We go through 12 crystals of two elements one at a time, computing the mean nearest-neighbour distance with PBEsol in SIESTA 5.4.2, until one lands within 0.0500 Å of 2.6477 Å.

The table below gives the mean atomic mass, known in advance, for each candidate.

```
candidate    structure  mean atomic mass (u)
NbAl              Cmmm                 59.94
Pb2Bi           P6/mmm                207.79
Ti3Sn            Pm-3n                 65.58
AgCl          wurtzite                 71.66
Ge4C             I-4m2                 60.51
BAs        zinc blende                 42.87
ZrSi              Cmmm                 59.65
Sn3As4           P-43m                 93.69
AgRh3       Cu3Au type                104.15
PdO2            rutile                 46.14
Ge2Sn            P-3m1                 87.99
MgPb           WC type                115.75
```

For crystals of two elements, earlier results link a higher mean atomic mass to a larger mean nearest-neighbour distance in most cases. That guides which candidate comes next.

Starting candidate Pb2Bi. Result: 3.2891 Å. Too high. We pick AgRh3 with a lower mean atomic mass of 104.15 u and obtain 2.7276 Å. We fit a straight line to the last two results and find a mean atomic mass of about 89.40 u. Among the rest, Ge2Sn (87.99 u) is nearest. It gives 2.5328 Å. A straight line through the last two results puts the target at a mean atomic mass of about 97.52 u. Of the candidates left, Sn3As4 comes nearest (93.69 u) and gives 2.6696 Å. This is the crystal we want, and the search ends.